**Biaxial strain in the (10-10) plane and the c-axis lattice thermal conductivity at 300 K of LiCoO2 (R-3m)**

We seek the biaxial strain in the (10-10) plane for which the calculated c-axis lattice thermal conductivity at 300 K of LiCoO2 (R-3m) equals 13.31 W/(m K) within 0.20 W/(m K). All runs use PET-OMAD-S+D3(BJ) in UPET. Runs can be carried out at -3, -2, -1 and 0 %, and at no other setting.

Starting at 0 %, the calculation gives 8.49 W/(m K).

An extreme setting was used first, and the value it produced is below the target. Because no setting lies further out, the search proceeds inward to −2 %, which gives 11.59 W/(m K).

A linear estimate gives about −3.1 %. The next run uses the nearest available setting, −3 %, and yields 13.38 W/(m K).

This meets the target of 13.31 W/(m K) within the tolerance. The search is complete.